Finding the biaxial strain in the (001) plane that gives CaTe (rock salt) a chosen minimum direct gap

We want the biaxial strain in the (001) plane at which CaTe (rock salt) has a minimum direct gap of 2.422 eV, give or take 0.010 eV, and find it with PBEsol in VASP. We can run calculations at -3.6, -2.4, -1.2 and 0 % and at no other settings.

The search begins with a run at 0 %, giving 2.493 eV. The first run used the setting at one end of the range, and its value came out too high. That leaves only the settings on one side, so -1.2 % is tried next. It gives 2.418 eV. That is close enough to the target of 2.422 eV, and the search stops after two runs. Interpolated between the runs, the setting for exactly 2.422 eV is about -1.14 %.